Target density of TiMo3S8 (P-6m2): scan over biaxial strain in the (0001) plane

The question was at which biaxial strain in the (0001) plane the density of TiMo3S8 (P-6m2) would come to 4.941 g/cm³, with a tolerance of 0.010 g/cm³. Calculations with PBE+D3(BJ) in VASP were used to answer it. Runs were limited to -3, -2, -1 and 0 %, and the answer was sought among these settings only.

At -1 %, the first calculation gave 4.772 g/cm³. So far the value had been too low. It is established that stretching a crystal usually lowers its density, so -2 % was chosen for the next run, and it gave 4.853 g/cm³. A straight line through the last two runs reached the target at about -3.1 %. The nearest available setting was -3 %, which gave 4.935 g/cm³. This was within the tolerance, and the search ended there.

All runs made so far are collected in the following table in the order they were carried out.

| strain (%) | density (g/cm³) |
|---|---|
| -1 | 4.772 |
| -2 | 4.853 |
| -3 | 4.935 |